Screening crystals that contain silicon for a target density

The question is which of 11 crystals that contain silicon reaches a density of 9.40 g/cm³, with a tolerance of 0.30 g/cm³. Candidates are calculated individually with PBEsol+D3(BJ) in the unnamed plane-wave code. For each candidate, the mean atomic mass is available in advance:

| candidate | mean atomic mass (u) |
|---|---|
| SiO2 (Ama2) | 20.0 |
| NiSi2 (fluorite) | 38.3 |
| Mn3Si (Fm-3m) | 48.2 |
| NiSi (P2_13) | 43.4 |
| Si3N4 (P-43m) | 20.0 |
| SiO2 (I4_122) | 20.0 |
| Mo5Si3 (I4/mcm) | 70.5 |
| SiO2 (P3_221) | 20.0 |
| ZrSi2 (Cmcm) | 49.1 |
| Ta2Si (I4/mcm) | 130.0 |
| MoSi2 (I4/mmm) | 50.7 |

To steer the search, the trend from earlier results for crystals that contain silicon is used. Where the mean atomic mass is higher, the density is mostly higher as well.

The search starts with ZrSi2, which gives 5.19 g/cm³.

To bring the value up, Mo5Si3 is calculated next, with a higher mean atomic mass of 70.5 u. It yields 8.57 g/cm³.

The result is too low, so the next candidate has a higher mean atomic mass: Ta2Si, at 130.0 u. It gives 14.05 g/cm³.

No remaining candidate has a mean atomic mass between 70.5 u and 130.0 u, which is where the results and the search rule place the wanted crystal. The search therefore ends without a match after three runs. Of the crystals computed, Mo5Si3 came closest, with 8.57 g/cm³.